Determination of the pressure yielding a specified density for ZnIn2SnO6 (P-6m2)

The question is at which pressure the density of ZnIn2SnO6 (P-6m2) comes to 6.724 g/cm³, within 0.009 g/cm³. It was answered by calculations with r2SCAN+D3(BJ)-ATM using the unnamed plane-wave code. Results can be obtained at 0, 1.5, 3 and 4.5 GPa, and at no other settings.

A first run was made at 1.5 GPa and gave 6.778 g/cm³. Because pressure raises the density, a value that is too high indicates on which side the next setting should lie. Accordingly, 0 GPa was tried, with a result of 6.718 g/cm³. This lies within the tolerance, and the search was ended after two runs. By interpolation between the runs, a value of exactly 6.724 g/cm³ would be reached at about 0.15 GPa.